To find the biaxial strain in the (010) plane that brings the mean nearest-neighbour distance of Cu7AgO4 (P2/m) to 1.8536 Å (within 0.0004 Å), I ran a series of PBEsol calculations with VASP. The choice is limited to -0.75, 0, +0.75 and +1.5 %, so any answer has to be one of those.

A first calculation at +0.75 % comes out at 1.8587 Å. The value so far is too high. Since stretching a crystal usually moves its atoms apart, the next setting to try is 0 %, and that gives 1.8559 Å.

Drawing a straight line through the last two points puts the target near -0.62 %. The closest setting I can use is -0.75 %, and it gives 1.8535 Å. That is within the tolerance, so the search stops here.